For Mg5TeSe4 (I4/m), we search for the share of Se replaced by S that brings the mean nearest-neighbour distance to 2.602 Å, within 0.007 Å. Each run uses HSE06 in VASP 6.6.1. The available runs use 0, 25, 50, 75 and 100 %, and nothing lies in between.

We start at 25 % and obtain 2.635 Å. Too high, and with only one run we cannot yet choose a direction. At 0 %, the second run yields 2.683 Å.

The last two runs, joined by a straight line, point to about 42 %. At 50 %, the nearest available setting, we find 2.601 Å. The result falls within the tolerance, which completes the search.